# Finding the biaxial strain in the (001) plane that sets the density of MoP2 (C2/m)

For MoP2 (C2/m) we seek the biaxial strain in the (001) plane that brings its density to 5.80 g/cm³, allowing a tolerance of 0.02 g/cm³. The calculations are run with PBE in GPAW 26.7.0. We are restricted to the settings -1.5, 0, +1.5 and +3 %, since runs are possible at these and at no others.

At 0 % the calculation gives 5.93 g/cm³. It is known that stretching a crystal usually lowers its density. With the present result too high, that points us towards +3 %, and the calculation there gives 5.69 g/cm³. A straight line through the last two runs reaches the target at about +1.6 %. The nearest available setting is +1.5 %, which gives 5.81 g/cm³. This is within the tolerance, so the search stops here.

The runs described above are listed in the table below, in the order in which they were carried out.

| strain (%) | density (g/cm³) |
|---|---|
| 0 | 5.93 |
| 3 | 5.69 |
| 1.5 | 5.81 |